I wanted to find which of 13 crystals that contain arsenic has a formation energy of −0.39 eV/atom, within 0.01 eV/atom, calculating the formation energy for one candidate at a time with SevenNet-l3i5 in SevenNet.

The candidates and their known mean atomic mass are as follows.

\begin{tabular}{lr}
\hline
candidate & mean atomic mass (u) \\
\hline
In4AsP3 (Amm2) & 78.4 \\
In2SbAs (R3m) & 106.6 \\
Ga4In4As3P5 (Cm) & 69.9 \\
AlGa3In2Sb3As3 (P1) & 88.0 \\
Al3As2P (P3m1) & 43.6 \\
Al3SbAs2 (Imm2) & 58.8 \\
LiAg2As (Heusler) & 74.4 \\
Ti4AsC (I-4m2) & 46.4 \\
Ga4As3P (Cm) & 66.8 \\
TaAsP (P2/m) & 95.6 \\
Al3SbAsP (Cm) & 51.4 \\
Tl3AsS3 (R3m) & 112.0 \\
Nb3V3As2 (R32) & 72.7 \\
\hline
\end{tabular}

For crystals that contain arsenic, earlier results show that a higher mean atomic mass mostly goes with a higher formation energy, and I choose the next candidate on that basis.

I started with Nb3V3As2 and obtained −0.34 eV/atom. The result is above the target. Next came Ga4As3P, with a lower mean atomic mass of 66.8 u, which gave −0.35 eV/atom. To bring the value down, I picked Al3SbAsP, with a lower mean atomic mass (51.4 u), and got −0.40 eV/atom. That matches the target of −0.39 eV/atom within the tolerance, so this is the crystal I was after.